Searching crystals that contain aluminium for a target effective hole mass

Target: an effective hole mass of 0.23 mₑ, within 0.02 mₑ. Candidates: 10 crystals that contain aluminium. I calculate them one by one with r2SCAN, in GPAW 26.7.0. Each candidate's minimum direct gap, taken from earlier calculations, is shown below.

```
candidate          minimum direct gap (eV)
AlCuTe2 (Pmn2_1)                     0.540
Al4SbAs3 (P-43m)                     1.126
AlAuTe2 (I-42d)                      0.756
Li2AlInTe4 (I-4)                     2.322
Al2GaSb2As (P3m1)                    0.660
Al3P2N (P3m1)                        0.598
MgAl2Se4 (spinel)                    2.261
AlIn4As4P (Cm)                       0.620
Al3InO6 (R3)                         4.555
Al5InSb5As (Cm)                      0.979
```

Earlier results for crystals that contain aluminium show that those with a larger minimum direct gap mostly have a larger effective hole mass. I use this to choose candidates.

Starting with Al5InSb5As: 0.19 mₑ.

Too low a result was obtained, and the next candidate, Al4SbAs3, was picked for its larger minimum direct gap of 1.126 eV. Its result is 0.24 mₑ.

This crystal fits, which ends the search.